Among 9 crystals that contain fluorine, the task is to find one with a density of 2.60 g/cm³, within 0.20 g/cm³. Candidates were run with PET-OMAD-S in UPET 0.3.1, one by one.

The candidates are listed below together with their mean atomic mass, which was already available.

| candidate | structure | mean atomic mass (u) |
|---|---|---|
| CdF2 | P4_2/mnm | 50.1 |
| RbF | rock salt | 52.2 |
| Cs2NaScF6 | Fm-3m | 44.8 |
| RbZnF3 | cubic perovskite | 41.6 |
| RbNaTiF6 | F-43m | 30.0 |
| TaVF | Cm | 83.6 |
| K2BrF | P4/mmm | 44.3 |
| TlF | rock salt | 111.7 |
| BaAuSF | P4/nmm | 96.3 |

Within crystals that contain fluorine, the mean atomic mass and the density have mostly risen together in earlier results: a higher mean atomic mass, a higher density. That helps decide where to look. First in line is BaAuSF. Its density is 7.98 g/cm³. Too high, so we looked for a lower mean atomic mass. The choice is K2BrF, whose mean atomic mass is 44.3 u, and the result is 2.55 g/cm³. So this is the crystal we were after, and no further candidates need checking.